This protocol describes a search for the biaxial strain in the (11-20) plane at which the volume per atom of AgBiTeSe (R3m) equals 30.380 Å³ within 0.060 Å³. All runs use revPBE+D3(BJ) in CP2K. No settings other than -2.4, -1.2, 0, +1.2 and +2.4 % can be used for a run.

We start at 0 % and obtain 31.014 Å³.

Known from physics: stretching a crystal usually gives it more volume. With the current value too high, the search moves to −1.2 % and obtains 30.702 Å³.

A straight line through the two latest points gives about −2.4 %. We run the nearest available setting, −2.4 %, and get 30.348 Å³.

With this, the target of 30.380 Å³ is met within the tolerance, and the search stops.

For reference, all runs are collected in the following table in the order they were carried out.

| strain (%) | volume per atom (Å³) |
|---|---|
| 0 | 31.014 |
| −1.2 | 30.702 |
| −2.4 | 30.348 |